The question is which of 13 crystals of two elements has a longitudinal speed of sound of 3.86 km/s, within 0.30 km/s. We calculate the longitudinal speed of sound for one candidate at a time, with r2SCAN+D4 in VASP 6.6.1.

The table below lists the volume per atom of each candidate, known from earlier calculations.

| candidate | structure | volume per atom (Å³) |
|---|---|---|
| InN | zinc blende | 15.537 |
| MgSe | zinc blende | 25.937 |
| ZnTe | zinc blende | 28.187 |
| BN | zinc blende | 5.864 |
| GaP | zinc blende | 20.026 |
| LaBi | rock salt | 36.599 |
| LaSb | rock salt | 34.954 |
| AlN | zinc blende | 10.329 |
| MgS | zinc blende | 22.363 |
| Cu2O | Pn-3m | 12.738 |
| ZnSe | zinc blende | 22.454 |
| BeO | zinc blende | 6.811 |
| Al2Au | antifluorite | 17.881 |

Among crystals of two elements, a larger volume per atom mostly goes with a lower longitudinal speed of sound, as earlier results show. We use this to choose which candidate to calculate.

Run 1: Cu2O, which gives 4.77 km/s. Too high. The next candidate should have a larger volume per atom, so we take InN, whose volume per atom is 15.537 Å³. Result: 5.59 km/s. The result for InN moved away from the target, against the rule of thumb. So the volume per atom is not all that counts. We continue the search. Since we are above the target, we move to a larger volume per atom. GaP, at 20.026 Å³, gives 6.40 km/s. Contrary to the rule of thumb, GaP took us further from the target. The volume per atom evidently does not decide everything, and the search goes on. We are above the target and go to a larger volume per atom: the calculation for MgSe, with a volume per atom of 25.937 Å³, yields 4.76 km/s. A straight line through the two latest points gives a volume per atom of about 29.181 Å³. The nearest candidate left is ZnTe (28.187 Å³), which gives 3.79 km/s. The calculation for ZnTe gives 3.79 km/s, which meets the target of 3.86 km/s. In total, five runs were needed.